The question was which of these 8 crystals of space group Pa-3 reaches a lattice parameter a of 6.443 Å, give or take 0.030 Å. I worked through them one by one with r2SCAN+D3(BJ) in GPAW 26.7.0.

The table below gives the mean atomic mass of each candidate, known before the search.

| candidate | mean atomic mass (u) |
|---|---|
| P | 30.97 |
| TiSe2 | 68.60 |
| SiSe2 | 62.01 |
| TiTe2 | 101.02 |
| HfTe2 | 144.56 |
| GaAs | 72.32 |
| GeS2 | 45.58 |
| MgSe2 | 60.75 |

Earlier results for crystals of space group Pa-3 show that those with a higher mean atomic mass mostly have a larger lattice parameter a, so I used that to guide my choice.

1. I started with GeS2, whose lattice parameter a came out at 5.947 Å.
2. That was too low. I tried GaAs next, with a mean atomic mass of 72.32 u, which is higher, and found 6.932 Å.
3. Following a straight line through the last two results, the target lies at a mean atomic mass of about 59.05 u. The nearest crystal left is MgSe2 (60.75 u), and its result was 6.427 Å.

So this one fits, and I did not need to look further.